The target here is a density of 5.847 g/cm³ for SrNbO3 (cubic perovskite), accepted within 0.008 g/cm³. Runs at different values of the biaxial strain in the (001) plane are calculated with WC in SIESTA 5.4.2 until one meets it. No run can be made at settings other than -1, -0.5, 0, +0.5 and +1 %.

A first run is made at 0 %. It gives 5.810 g/cm³. The current result is too low. Since stretching a crystal usually lowers its density, the next setting is chosen on the side that corrects this, which is -1 %. It gives 5.892 g/cm³. A linear estimate from the last two results places the target near -0.45 %. The next run is therefore at -0.5 %, the closest setting available, and it gives 5.851 g/cm³. With 5.851 g/cm³ at -0.5 %, the target is met, and the search ends after three runs.